Choosing the biaxial strain in the (0001) plane for a desired density in MgGeN2 (P3m1)

Using PET-OMAD-S as run in UPET 0.3.1, calculations are performed for MgGeN2 (P3m1) at several values of the biaxial strain in the (0001) plane until its density lies within 0.010 g/cm³ of 4.291 g/cm³. The calculations are possible at the settings 0, +1, +2 and +3 % and at no others.

Starting at +3 %, the calculation returns 4.147 g/cm³. Stretching a crystal usually lowers its density, as is known from physics. With the current value too low, this fixes the side on which the next setting lies, and +1 % was therefore run. Its result was 4.264 g/cm³. The last step went in the right direction but not far enough, so the next run is made further on, at 0 %. It gives 4.328 g/cm³. The target of 4.291 g/cm³ lies between the results for 0 % and +1 %, which are neighbouring settings, yet neither result falls within the tolerance. The closest is +1 %, with 4.264 g/cm³. A straight line between the two results reaches the target at about +0.6 %.